Among 11 crystals that contain tin, we look for one whose formation energy comes to -0.829 eV/atom within 0.100 eV/atom, calculating the formation energy with MACE-MPA-0 in MACE for one candidate after another. Previous calculations have already established the mean nearest-neighbour distance of the candidates, and these values are listed here.

```
candidate,mean nearest-neighbour distance (Å)
MgSnS2 (P4/mmm),2.79
CsSnI3 (Cmcm),3.37
Na2SiSnCO7 (P2_1/m),1.67
In3Sn (I4/mmm),3.37
Si7Sn (Pm),2.40
In7Au4Sn (P-43m),2.90
Ba2TiSnO6 (Fm-3m),2.19
BaSrHfSnO6 (I-4),2.22
Sr2TiSnO6 (Amm2),2.10
Hf2SnO6 (C222),1.95
Ag2SnCl6 (P4/mnc),2.52
```

Earlier results for crystals that contain tin show that those with a larger mean nearest-neighbour distance mostly have a higher formation energy as well, and this guides the choice among the candidates. For the first candidate, In3Sn, the formation energy is found to be 0.009 eV/atom. As the last result is too high, we move to In7Au4Sn, whose mean nearest-neighbour distance is smaller at 2.90 Å, and obtain -0.235 eV/atom. A straight line through the last two results puts the target at a mean nearest-neighbour distance of about 1.76 Å. Of the candidates left, Na2SiSnCO7 comes nearest, with 1.67 Å, and it gives -2.131 eV/atom. On a linear estimate from the last two results, the target corresponds to a mean nearest-neighbour distance of roughly 2.51 Å. The closest remaining candidate is Ag2SnCl6, at 2.52 Å, which yields -0.826 eV/atom. This is the crystal that was sought, and the search ends here.